Search for a target elastic constant C11 among crystals that contain indium

Among 10 crystals that contain indium, we seek one with an elastic constant C11 of 60.5 GPa within 7.0 GPa. The elastic constant C11 is calculated for one candidate at a time with MACE-MPA-0 in MACE.

Previously calculated values of the formation energy are available for all candidates and are reported in the table that follows.

| candidate | structure | formation energy (eV/atom) |
|---|---|---|
| Nb6InSi | Pm-3 | −0.180 |
| In2BAsP2 | P3m1 | 0.154 |
| Mn2InAu | P4/mmm | 0.075 |
| In2NiCu2Au | P3m1 | −0.036 |
| Y2Al5In | I4/mmm | −0.393 |
| La2ScInO6 | P4/mmm | −2.925 |
| Ti4In2SiO | P-3m1 | −0.787 |
| AlGa3In4N8 | P-4 | −0.324 |
| YGaInN3 | P3m1 | −0.425 |
| AlGaInSb3 | P3m1 | −0.136 |

The choice of the next candidate is informed by earlier results for crystals that contain indium, in which the elastic constant C11 tends to be lower where the formation energy is higher.

Calculation of the elastic constant C11 of YGaInN3, the first candidate, gives 234.6 GPa. The result being too high, the search proceeds to In2BAsP2, whose formation energy of 0.154 eV/atom is higher. It returns 60.5 GPa. This identifies the crystal sought, and no further candidates need to be examined.